### Going through crystals that contain chlorine for one with the wanted Young's modulus

We want a crystal with a Young's modulus of 13 GPa, within 1 GPa, from a list of 10 crystals that contain chlorine. Method: r2SCAN+D3(BJ), program: VASP 6.6.1, one candidate per run.

Below is the mean nearest-neighbour distance per candidate, as found in earlier calculations.

| candidate | mean nearest-neighbour distance (Å) |
|---|---|
| BeCl2 (Ibam) | 2.026 |
| Mg3ICl5 (P31m) | 2.527 |
| SnCl4 (P-43m) | 2.298 |
| MgCl2 (CdI2 type) | 2.490 |
| HgCl (I4/mmm) | 2.458 |
| La2GeCl2 (R-3m) | 2.974 |
| PCl3 (P6_3) | 2.056 |
| BeCl2 (CdI2 type) | 2.251 |
| Mg2AsCl (P3m1) | 2.513 |
| Mg3I5Cl (P31m) | 2.744 |

For crystals that contain chlorine, past results show mean nearest-neighbour distance and Young's modulus mostly rising together: a larger mean nearest-neighbour distance, a higher Young's modulus. That steers the search. HgCl goes first and gives 19 GPa. Too high, so we chose SnCl4, with a smaller mean nearest-neighbour distance of 2.298 Å. It gives 12 GPa. This is the crystal we were looking for, found after two runs.